The question here is at which biaxial strain in the (10-10) plane the density of PtTeSe (P3m1) reaches 9.977 g/cm³, within 0.020 g/cm³. Calculations with rev-vdW-DF2 in VASP are used to answer it. Within this work, runs are possible at -3.6, -2.4, -1.2 and 0 % and at no other settings.

Starting at 0 %, the calculation gives 9.831 g/cm³. It is known that stretching a crystal usually lowers its density. With the present value too low, the next run therefore uses -1.2 %, which yields 9.986 g/cm³. Here the tolerance is met, and the search stops after two runs in total.